Selection of a crystal by band gap from crystals of space group P3m1

Among 15 crystals of space group P3m1, a crystal with a band gap of 0.78 eV, within 0.05 eV, was sought by calculating the band gap of one candidate after another with PBEsol in PySCF. The underlying structures are those obtained from an earlier relaxation with r2SCAN. For all candidates, the mean atomic mass is known beforehand, as shown below.

```
candidate	mean atomic mass (u)
Hg2SeS	128
AlBN2	16
Al3GaIn2P6	47
Cd2SeS	84
Hg4SeS3	122
Zn2SeS	60
InB2PN2	33
Al3GaIn2N6	39
B3AsN2	23
Ge3Sn	84
ZrMoN2	54
GeSn	96
ZrSi3Ge3C	51
Si3Ge	39
B3P2N	18
```

For crystals of space group P3m1, earlier calculations indicate that the band gap is mostly smaller where the mean atomic mass is higher. The search made use of this.

The first candidate is GeSn, whose band gap comes out as 0.00 eV.

Too low a value calls for a lower mean atomic mass, so ZrMoN2, with 54 u, follows and gives 0.00 eV.

The result lies below the target, and the search moves to a lower mean atomic mass. For B3AsN2 (23 u) the calculation yields 0.00 eV.

As the value is below the target, AlBN2 is chosen next for its lower mean atomic mass of 16 u, and it gives 3.62 eV.

Drawing a straight line through the last two points suggests a mean atomic mass of roughly 21 u, and B3P2N, at 18 u, is the closest candidate left. Its value is 0.79 eV.

This crystal is therefore the one that was sought, and the search ended there.